### Which pressure gives the wanted band gap for Ta3NbO10 (Amm2)

The band gap of Ta3NbO10 (Amm2) should come to 2.961 eV, within 0.020 eV. I searched for the pressure that does this, using rev-vdW-DF2 in VASP. The structures were relaxed with PBEsol before these calculations. The calculations can only be done at 0, 1.5, 3 and 4.5 GPa, so those are the values to pick from.

At 0 GPa, the result was 2.713 eV. My first run was at an end of the range. The value came out too low. That leaves settings on one side only, so I moved to 1.5 GPa. It gives 2.851 eV. A linear estimate from the last two runs puts the target near 2.7 GPa. I used 3 GPa, the closest setting available. The result was 2.956 eV. This lies within the tolerance of the target. The search took three runs.